Below, the pressure is varied for NiPt2Ge2 (Amm2) until its lattice parameter b lies within 0.005 Å of 3.373 Å. The calculations were done in CP2K with PBEsol. Calculations are available only at the following settings: 0, 2.5, 5 and 7.5 GPa.

The search begins with a run at 0 GPa. The result is 3.474 Å.
We know that pressure usually shortens the lattice parameters. With the value too high, the next run uses 5 GPa and gives 3.404 Å.
From a linear estimate based on the last two runs, the target should lie at about 7.2 GPa. Running at 7.5 GPa, the closest available setting, gives 3.373 Å.
This meets the target within the tolerance. In total the search took three runs.

The runs described so far are summarised below, in the order in which they were made.

| pressure (GPa) | b (Å) |
|---|---|
| 0 | 3.474 |
| 5 | 3.404 |
| 7.5 | 3.373 |